# Targeting a prescribed maximum zone-centre phonon frequency without LO shift of BeO (P4_2/mnm) via the biaxial strain in the (110) plane

Calculations with r2SCAN+D3(BJ) (unnamed code) are used to find the biaxial strain in the (110) plane that brings the maximum zone-centre phonon frequency without LO shift of BeO (P4_2/mnm) to 981 cm⁻¹, within 3 cm⁻¹. Calculations are available only at the following settings: 0, +1.5, +3 and +4.5 %.

At +4.5 %, the initial calculation yields 944 cm⁻¹. An extreme setting was tried first. Its result was too low, which leaves only the settings on one side of it. Of these, +3 % is run next and gives 962 cm⁻¹. Taking the last two results as linear gives about +1.4 % for the target. The nearest available setting is +1.5 %, with 982 cm⁻¹. With this result inside the tolerance, the search concludes after three runs.

All runs described above are listed below in the order performed.

\begin{tabular}{lr}
\hline
strain (\%) & max. phonon at Γ, no LO shift (cm⁻¹) \\
\hline
4.5 & 944 \\
3 & 962 \\
1.5 & 982 \\
\hline
\end{tabular}